**Finding a wanted shear modulus among crystals that contain germanium**

Among 8 crystals that contain germanium, I look for one with a shear modulus of 36.69 GPa, allowing 2.00 GPa either way. Each candidate is calculated separately with PET-OMat-S in UPET.

The following table lists the volume per atom for every candidate, as known from earlier calculations.

```
candidate            volume per atom (Å³)
Zr4Si7Ge (C2)                      16.953
MgCo6Si2Ge4 (P-6m2)                12.770
Zr2Ti2Si3Ge (Pm)                   16.759
Ta3SiGe5 (C2)                      16.167
Ge5Sn2C (R3m)                      23.355
Ge2Pb3C (I-4m2)                    28.339
Pt4SiGe (P4/mmm)                   16.435
HfSiGe (F222)                      17.087
```

I choose the next candidate using a trend from earlier results: in crystals that contain germanium, a larger volume per atom mostly comes with a lower shear modulus.

1. My first calculation is for Ge2Pb3C, and it gives 18.26 GPa.
2. Too low, so the next candidate should have a smaller volume per atom. I pick HfSiGe, with 17.087 Å³, which gives 84.11 GPa.
3. The linear estimate from the last two results is a volume per atom of about 25.190 Å³. Among the remaining crystals, Ge5Sn2C with 23.355 Å³ is nearest, and its result is 37.00 GPa.

This is the crystal I was looking for, so the search ends here.